At what biaxial strain in the (001) plane does the band gap of Mg3BN3 (P4/mmm) come to 1.338 eV, within 0.020 eV? Calculations with mBJ in VASP 6.6.1 provide the answer. I took the structures from an earlier relaxation with r2SCAN. I could run the calculations only at the following settings: -3, -2, -1 and 0 %.

A first run at 0 % resulted in 1.195 eV. At the extreme setting used first, the result came out too low. This left settings on one side only, and the following run, at -1 %, gave 1.289 eV.

The last step went the right way but not far enough, so I continued to -2 %, which gave 1.384 eV. This search found no suitable setting. For the neighbouring settings -2 % and -1 %, the results lie on either side of 1.338 eV, each outside the tolerance. I take -2 %, at 1.384 eV, as the closest, and linear interpolation suggests about -1.5 %.